### Finding the biaxial strain in the (0001) plane that gives NbAl10W (P312) a set density

We want the biaxial strain in the (0001) plane at which the density of NbAl10W (P312) reaches 4.55 g/cm³, within 0.01 g/cm³. PBE calculations in GPAW answer this. The runs exist for 0, +1, +2 and +3 %, and for no other settings.

The first run, at 0 %, gives 4.75 g/cm³. Physics points the way here: stretching a crystal usually lowers its density. With the value too high, we pick +1 %. The result is 4.68 g/cm³. The linear estimate from the last two runs is about +2.9 %. The nearest setting we can use is +3 %. The result is 4.55 g/cm³. This is close enough. We end the search here.